## Which biaxial strain in the (110) plane gives Li2FeNiO4 (I-4m2) the wanted strain normal to the plane

At which biaxial strain in the (110) plane does the strain normal to the plane of Li2FeNiO4 (I-4m2) reach 0.935 %, within 0.090 %? We answer this with PBEsol calculations in VASP 6.6.1. Settings available for runs: -1.6, -0.8, +0.8 and +1.6 %. Intermediate values are not covered.

The first run, at +0.8 %, gives -0.413 %.

The value so far is too low. Since a crystal that is stretched in a plane usually gets thinner across it, the next setting is -1.6 %, which gives 0.929 %.

With this result inside the tolerance, the search is complete.